### Search among crystals that contain zirconium for a target transverse speed of sound

Which of 9 crystals that contain zirconium has a transverse speed of sound of 3.772 km/s within 0.090 km/s? Candidates are calculated one after the other with PET-OMat-S in UPET 0.3.1.

The mean atomic mass of each candidate is already known and is listed below.

```
candidate      structure  mean atomic mass (u)
ZrTi3NbN5           I4mm                 39.78
ZrTi2N3             Cmmm                 38.16
ZrNb2PdSi4            Pm                 61.97
ZrHfMoN3            P3m1                 67.95
ZrAl3             I4/mmm                 43.04
Zr2AgC          P6_3/mmc                 75.58
ZrTa2Nb2WN6          P-6                 75.57
ZrNbAg2             Amm2                 99.97
ZrHfTi2Si6Ge2         C2                 56.60
```

Earlier results show that transverse speeds of sound of crystals that contain zirconium mostly fall as their mean atomic masses rise. The choice of candidates follows this. ZrHfMoN3 is calculated first and gives 3.000 km/s. The result falls short of the target. The next candidate has a lower mean atomic mass: ZrHfTi2Si6Ge2 (56.60 u), which gives 3.824 km/s. The result matches the target, which identifies this crystal as the one sought and ends the search.